Our target is a shortest interatomic distance of 2.809 Å for Sc2Al (P6_3/mmc), with a tolerance of 0.004 Å. The quantity to vary is the biaxial strain in the plane normal to [001]. Calculations are done with PBEsol in the unnamed plane-wave code. The calculations are limited to the settings -4.37, -0.87, 0 and +0.41 %.

The first run is at 0 %. It gives 2.800 Å. We have a value that is too low. It is known that stretching a crystal usually moves its atoms apart. That points the search toward +0.41 %. With +0.41 % we obtain 2.811 Å.

That is close enough to 2.809 Å. No further run is needed. A finer estimate by interpolation puts exactly 2.809 Å at about +0.335 %.